Sought is a crystal among 9 crystals that contain cadmium whose volume per atom lies within 0.6 Å³ of 34.7 Å³. Calculations use PET-OMAD-S in UPET, one candidate after another. The table gives the known mean atomic mass of the candidates:

| candidate | structure | mean atomic mass (u) |
|---|---|---|
| Zn3BeCd3Se7 | R3m | 78 |
| CsRbCd8As6 | P2/m | 98 |
| MgZnCd2 | Heusler | 79 |
| Cd3SeS2 | Imm2 | 80 |
| Cd2HgTe3 | Imm2 | 135 |
| BeCd2TeSe2 | P3m1 | 87 |
| Ti2CdN2 | P4mm | 47 |
| Zn2Cd3Se2S3 | R3m | 72 |
| Mg3CdTe4 | P-43m | 87 |

To choose the next candidate, use the trend seen earlier for crystals that contain cadmium: those with a higher mean atomic mass mostly have a larger volume per atom.

1. For MgZnCd2, the first candidate, the calculation gives 19.0 Å³.
2. Since the value is too low, the search moves to a higher mean atomic mass. The choice is Cd2HgTe3 (135 u), which gives 34.4 Å³.

That matches the target of 34.7 Å³, and the search stops after two runs.